## Number of layers required for a given band gap of MgCl2 (CdI2 type)

For MgCl2 (CdI2 type), the number of layers is varied until the calculated band gap equals 5.780 eV within 0.020 eV. All runs use PBE in FLEUR MaX-R8.1. The calculations were performed on structures that had been relaxed beforehand with PBE+D3(BJ). Calculations are available only at the following settings: 1, 2, 3 and 4 layers.

The first run, at 4 layers, gives 5.716 eV. The first run used the setting at one end of the available range, and its result was too low. Only settings on one side therefore remain, and the next run uses 3 layers. It gives 5.790 eV. The result is close enough to the target, and the search stops after two runs.